# Matching a target minimum direct gap within crystals of space group Immm

Question: which of the 12 crystals of space group Immm reaches a minimum direct gap of 0.977 eV, within 0.200 eV? It is answered by calculating one candidate at a time with HSE06 in VASP. The crystal structures were relaxed beforehand with another method, r2SCAN. The table gives the known mean atomic mass of the candidates:

| candidate | mean atomic mass (u) |
|---|---|
| GaSnF5 | 40 |
| Ba5Se4S | 103 |
| TiSi2GeO8 | 25 |
| Mg3Zn2O5 | 28 |
| Mg3Hg2O5 | 55 |
| GaSnBr5 | 84 |
| Hf3TiO8 | 59 |
| Si3SnO8 | 28 |
| Mg5Zn2O7 | 26 |
| ZrTiSi2O8 | 27 |
| GaSnCl5 | 52 |
| Pb3Se2S | 135 |

For crystals of space group Immm, earlier results suggest that a higher mean atomic mass mostly comes with a smaller minimum direct gap. The candidates are picked with this in mind. For Hf3TiO8, the first candidate, the calculation gives 4.265 eV. Too high. Next is Pb3Se2S, chosen for its higher mean atomic mass of 135 u, and it gives 0.873 eV. Here the crystal meets the target of 0.977 eV, and no further candidates need checking.